Search over pressure for a target lattice parameter c in HfVSiC (R3m)

Using GPAW 26.7.0 with PBEsol, we locate the pressure at which HfVSiC (R3m) reaches a lattice parameter c of 19.282 Å to within 0.020 Å. The available settings are limited to 0, 5, 10 and 20 GPa.

The first run, at 0 GPa, gives 19.425 Å. So far the result is too high. From physics, pressure usually shortens the lattice parameters. This points to 10 GPa, and the run gives 19.157 Å. From a straight line through the two most recent runs, the target lies at roughly 5.3 GPa. At 5 GPa, the closest available setting, we find 19.285 Å. The search therefore ends after three runs, since the result falls within the tolerance.